## Tuning the maximum zone-centre phonon frequency without LO shift of Al2NiRh (P4/mmm) by strain along [001] under uniaxial stress

At which strain along [001] under uniaxial stress does the maximum zone-centre phonon frequency without LO shift of Al2NiRh (P4/mmm) reach 393.0 cm⁻¹, within 1.0 cm⁻¹? I answer this question with calculations using PBE in VASP. Calculations are available only at the following settings: -1.2, 0, +1.2 and +2.4 %.

I started the search at 0 %, where the value comes out as 384.5 cm⁻¹.

This is too low. Since one run does not tell me in which direction to move, I made a second run at +2.4 %, which gives 368.1 cm⁻¹.

A linear estimate from the last two results places the target near -1.2 %. I therefore ran at -1.2 %, the closest setting available, which gives 392.9 cm⁻¹.

With this result inside the tolerance, no further runs are needed. The search took three runs.